Search among films that contain tellurium for a given ionisation energy

Among 10 films that contain tellurium, one with an ionisation energy of 5.03 eV within 0.03 eV is sought. PBE calculations in GPAW, one candidate at a time. Known band gaps of the candidates, taken from earlier calculations, are listed below.

```
candidate         crystal structure    film  band gap (eV)
In2TeC(11-20)                   R3m   4.0 Å          1.049
AlCuTe2(11-20)                 R-3m   8.0 Å          1.900
HgTe(110)               zinc blende  11.8 Å          0.405
Zn3Te2Se(11-20)                P3m1   4.3 Å          2.356
In2Sb2Te5Se(010)                 Cm   6.4 Å          0.723
Mg3Te2Se(10-10)              P6_3mc   7.8 Å          2.267
InSb3Te4Se2(010)                 Cm   8.4 Å          1.061
InCuTe2(110)                  I-42d   8.9 Å          0.705
MgHg2Te2Se(100)               I-4m2   9.2 Å          0.915
Zn4TeSeS2(010)                   Cm   4.0 Å          2.590
```

In earlier results for films that contain tellurium, band gaps and ionisation energies mostly rise together: a larger band gap usually means a higher ionisation energy. This guides the choice.

InCuTe2(110) first. Its ionisation energy comes out as 4.73 eV. Since the result falls short, the next pick has a larger band gap: InSb3Te4Se2(010) at 1.061 eV, yielding 5.20 eV. By a straight line through the last two results, the target lies near a band gap of 0.932 eV. MgHg2Te2Se(100), at 0.915 eV, comes nearest and gives 5.34 eV. For MgHg2Te2Se(100) the value went the wrong way, so band gap is not the only factor. Continuing. Since the value is above the target, I choose In2Sb2Te5Se(010), whose band gap is smaller at 0.723 eV. Its result is 5.04 eV. Close enough to 5.03 eV, so this is the crystal sought.